# Screening crystals that contain silicon for a target band gap

In this protocol the band gap of 9 crystals that contain silicon is calculated one crystal after the other with PBEsol in Quantum ESPRESSO 7.5 until one of them reaches 2.10 eV within 0.10 eV. The structures used here were not relaxed in the present calculations but had previously been relaxed with r2SCAN. The table below gives the known mean atomic mass of all candidates.

| candidate | structure | mean atomic mass (u) |
|---|---|---|
| SiGe3O8 | Cmmm | 31.16 |
| HfTi3Si4 | P2_1/m | 54.30 |
| In2SiGeO7 | C2/m | 40.21 |
| ZrSi2 | Fddd | 49.13 |
| SiGe3 | R3m | 61.49 |
| Zr2SiGeO8 | I-4 | 34.26 |
| ZrHfSi3 | Cc | 70.79 |
| HfSiO4 | Cmmm | 45.10 |
| Nb2SiC | R-3m | 56.48 |

The choice of candidate follows a trend seen in earlier results for crystals that contain silicon: where the mean atomic mass is higher, the band gap is mostly smaller.

1. The search starts with Zr2SiGeO8, whose band gap is calculated to be 4.05 eV.
2. To bring the value down toward the target, a crystal with a higher mean atomic mass is chosen next: HfTi3Si4, at 54.30 u, which gives 0.00 eV.
3. By a straight line through the last two results, the target lies near a mean atomic mass of 43.91 u. HfSiO4 comes closest among the rest (45.10 u) and gives 1.88 eV.
4. The straight line through the last two results hits the target near 44.02 u in mean atomic mass. Of the crystals left, In2SiGeO7 is nearest, with 40.21 u. It comes out at 2.41 eV.

In total, four runs were carried out, and the search ends without locating the wanted crystal. From the trend in the results and the guiding rule, its mean atomic mass ought to lie between 40.21 u and 45.10 u, but the remaining candidates all fall outside this window. The nearest value found belongs to HfSiO4 and amounts to 1.88 eV.